To find the pressure that gives Au (fcc) a lattice parameter a of 4.100 Å within 0.003 Å, I ran a series of PBEsol calculations with SIESTA 5.4.2. I could run the calculations only at the following settings: 0, 2, 4 and 8 GPa.

At 8 GPa, the first calculation yielded 4.047 Å.

It is known that pressure usually shortens the lattice parameters. Because the current value was too low, this pointed to 4 GPa as the next setting, and the run there gave 4.074 Å.

A straight line through the last two runs reaches the target at about 0.1 GPa. The nearest available setting is 0 GPa, and it gave 4.101 Å.

This is within the tolerance, so the search ended there after three runs.